This section searches 13 crystals that contain silicon for a minimum direct gap of 4.511 eV within 0.200 eV. Each candidate is calculated in turn with PBE in Quantum ESPRESSO 7.5. For the structures, we rely on a prior relaxation with LDA.

We start from the known mean atomic mass of the candidates, listed below.

\begin{tabular}{lrr}
\hline
candidate & structure & mean atomic mass (u) \\
\hline
HfSiGeSnO8 & I-4m2 & 43.8 \\
TiSi3C4 & P3m1 & 22.5 \\
Si3SnO8 & P3m1 & 27.6 \\
SiC & zinc blende & 20.0 \\
MgSiN2 & R3m & 20.1 \\
SiGe9 & R3m & 68.2 \\
Si2GeN4 & Pm & 26.4 \\
MgZnSi2O6 & R3 & 24.2 \\
Zn4Si3GeN8 & P-4 & 33.2 \\
Si5PbN8 & Pm & 32.8 \\
HfSi4GeN8 & R3m & 34.0 \\
SiO2 & P4\_12\_12 & 20.0 \\
SiC & wurtzite & 20.0 \\
\hline
\end{tabular}

The choice follows a trend from earlier results for crystals that contain silicon: where the mean atomic mass is higher, the minimum direct gap is mostly smaller.

The first candidate is Si3SnO8, and its minimum direct gap comes out as 3.361 eV. This is too low, so we turn to a crystal with a lower mean atomic mass: SiC (zinc blende), with 20.0 u, which gives 4.570 eV. The value lies within the tolerance, so this is the crystal in question and no further candidates need checking.